Among 10 crystals of space group P3m1, one with a maximum zone-centre phonon frequency without LO shift of 331.5 cm⁻¹, within 20.0 cm⁻¹, was sought by calculating candidates in sequence with Quantum ESPRESSO 7.5 and PBEsol.

Earlier calculations provide the following values of the bulk modulus for the candidates.

```json
[
  {"candidate": "CdGeN2", "bulk modulus (GPa)": 129},
  {"candidate": "GaBSbP", "bulk modulus (GPa)": 92},
  {"candidate": "MgSiSbN", "bulk modulus (GPa)": 62},
  {"candidate": "Zn6Te3Se2S", "bulk modulus (GPa)": 58},
  {"candidate": "Al5InP6", "bulk modulus (GPa)": 82},
  {"candidate": "HgCdTe2", "bulk modulus (GPa)": 42},
  {"candidate": "MgZn5Se6", "bulk modulus (GPa)": 61},
  {"candidate": "TiWN", "bulk modulus (GPa)": 275},
  {"candidate": "YScInN3", "bulk modulus (GPa)": 183},
  {"candidate": "Al2InAsP2", "bulk modulus (GPa)": 75}
]
```

Earlier results for crystals of space group P3m1 show that those with a higher bulk modulus mostly have a higher maximum zone-centre phonon frequency without LO shift, and I used this to guide the choice. A first calculation for YScInN3 gave 587.5 cm⁻¹. The value was too high. GaBSbP has a lower bulk modulus (92 GPa) and gave 668.7 cm⁻¹. The result for GaBSbP moved away from the target, against the rule of thumb, so the bulk modulus is not all that counts. With the result too high, a lower bulk modulus was called for, and HgCdTe2 (42 GPa) came next, giving 144.4 cm⁻¹. From the last two results, a linear estimate pointed to a bulk modulus of about 60 GPa. Among the remaining candidates, MgZn5Se6 was closest, with 61 GPa, and its result was 323.5 cm⁻¹. This crystal is the one that was sought, and the search ended after four runs.